In this protocol the band gap of 11 crystals that contain silicon is calculated one crystal after the other with HSE03 in VASP until one of them reaches 2.38 eV within 0.08 eV. As a preliminary step, the crystal structures had been relaxed with PBE, and these structures were then used unchanged. For every candidate the mean atomic mass is known in advance, and it is given in the table below.

```
candidate	structure	mean atomic mass (u)
ZnSiN2	P3m1	30
HfSiC2	P6_3mc	58
MgSiP2	Pna2_1	29
SiGe2	I-4m2	58
Ag4SiCO6	C2	47
SiGeO4	P2/c	27
TiSiO4	I4_1md	23
SiGe	Imm2	50
SiGe	zinc blende	50
Si5Ge	P31m	36
Si3Sn2C5	P3m1	38
```

Since earlier results for crystals that contain silicon show a smaller band gap mostly accompanying a higher mean atomic mass, this relation serves as a guide in the search. For SiGeO4, with which the search opens, the result is 4.47 eV. Because the last result is too high, we move to SiGe (Imm2), whose mean atomic mass of 50 u is higher. The calculation yields 1.00 eV. The straight line through the last two results hits the target near 41 u in mean atomic mass. Of the crystals left, Si3Sn2C5 is nearest, with 38 u. It comes out at 1.33 eV. Because the last result is too low, we move to MgSiP2, whose mean atomic mass of 29 u is lower. The calculation yields 2.38 eV. This crystal thus meets the target within the tolerance, which concludes the search after four runs.